We want to find the biaxial strain in its plane at which the mean nearest-neighbour distance of PtSnTe4 (single layer) reaches 2.7355 Å, within 0.0020 Å. We answer this with calculations using PBEsol in VASP. Only the following settings are possible for the runs: 0, +1.2, +2.4 and +3.6 %.

We start at 0 %. The result is 2.7230 Å. The result was too low, so the setting had to change. From physics, stretching a crystal usually moves its atoms apart. This points to +1.2 %, which gave 2.7319 Å. We moved in the right direction but did not reach the target. So we continue to +3.6 %. The result is 2.7518 Å. The target falls between the runs at +1.2 % and +3.6 %. The next run is at +2.4 %, in between. It gives 2.7415 Å. Between +1.2 % and +2.4 % there is no other setting. The target of 2.7355 Å lies between their results, but neither is within the tolerance. The closest is +1.2 %, with 2.7319 Å. A linear estimate gives about +1.7 %.

Here are all the runs, from first to last.

\begin{tabular}{lr}
\hline
strain (\%) & mean nearest-neighbour distance (Å) \\
\hline
0 & 2.7230 \\
1.2 & 2.7319 \\
3.6 & 2.7518 \\
2.4 & 2.7415 \\
\hline
\end{tabular}